For LiNbO3 (R-3), the question is which thickness of a film with (0001) faces gives an electron affinity of 2.653 eV within 0.010 eV. It is answered with PBE+D2 calculations, run in Quantum ESPRESSO. All structures used here had first been relaxed with PBEsol. For this question the available settings are 4.7, 9.5, 14.2 and 18.9 Å. No other values can be computed.

The result of the first run, at 14.2 Å, is 2.684 eV. The value is above the target, and a single run does not show which way to go. A second run at 4.7 Å gives 2.482 eV. Since the results at 4.7 Å and 14.2 Å are on opposite sides of the target, a run at 9.5 Å, which lies in between, follows. It gives 2.656 eV. The target, 2.653 eV, is reached within the tolerance, so the search ends.